**The minimum direct gap of ZrHfPb2O6 (P4mm) as a function of biaxial strain in the (100) plane**

We want to find the biaxial strain in the (100) plane at which ZrHfPb2O6 (P4mm) has a minimum direct gap of 2.502 eV, to within 0.007 eV. The calculations use PBEsol in GPAW 26.7.0. Only the settings -1, 0, +1 and +2 % can actually be computed here.

Our first calculation is at 0 %, and it gives 2.558 eV.

The value is too high, and one run alone does not show the direction, so we add a run at -1 %. Result: 2.503 eV.

That is within the tolerance, so the search ends here after two runs.